Out of 13 crystals that contain tantalum, we want the one with an elastic constant C11 of 291 GPa, give or take 10 GPa. Each candidate gets its own PET-OMAD-S run in UPET 0.3.1. We already know the volume per atom of each candidate from earlier calculations. Here they are.

```
candidate   structure  volume per atom (Å³)
HfTaC             R3m                  14.8
Ta3VN4          P-6m2                  10.1
ZrTaAl2        P4/mmm                  17.5
TaNb3V2N6       P-62m                  10.0
TaWN             P3m1                  12.6
TaNbSi2          R-3m                  16.6
TaN           WC type                  10.6
TaNbCu6Se8      P-42m                  21.8
TaSiGe         P4/nmm                  15.8
TaWCO            P3m1                  12.5
TaInC2         P6_3mc                  15.1
TaNbN2            P-6                  11.3
TiTa2Ru3       P4/mmm                  15.0
```

Earlier results on crystals that contain tantalum tell us something. Volumes per atom and elastic constants C11 mostly move in opposite directions there. A larger volume per atom points to a lower elastic constant C11. That guides the search.

For TaSiGe, the elastic constant C11 is 233 GPa. That's our starting point.

That's below the target. We go for a smaller volume per atom: HfTaC, with 14.8 Å³. Result: 292 GPa.

That is within the tolerance of the target. So we have found it, after two runs.